**Locating a target density for ZrHf4Ti3O4 (Cm) by varying the biaxial strain in the (010) plane**

At what biaxial strain in the (010) plane does the density of ZrHf4Ti3O4 (Cm) come to 9.967 g/cm³, within a tolerance of 0.020 g/cm³? This is settled by calculations at the r2SCAN level in VASP. Calculations are, however, available only at -1.6, -0.8, 0, +0.8 and +1.6 %, so the answer must be drawn from these settings alone.

We begin at 0 %, which gives 9.862 g/cm³. Because stretching a crystal usually lowers its density, a value that is too low indicates which side of the range to explore. The next run, at −1.6 %, yields 10.078 g/cm³. A straight line through the last two runs reaches the target at about −0.78 %. The nearest available setting is −0.8 %, which gives 9.970 g/cm³. This agrees with the target of 9.967 g/cm³ to within the tolerance, and the search ends after three runs.